Using TPSS in VASP, we will search for the strain along [010] under uniaxial stress at which the density of FeS2 (Pnnm) comes to 4.836 g/cm³, allowing a deviation of 0.007 g/cm³. Before you choose, check which settings are available. The calculations exist only for -1.2, 0, +1.2 and +2.4 %.

Our first try is at -1.2 %, and it gives 4.934 g/cm³.

So far the value is too high. Since stretching a crystal usually lowers its density, the next setting should lie on the side this points to, so we try +1.2 %. It gives 4.840 g/cm³. We are now within the tolerance, which ends the search after two runs.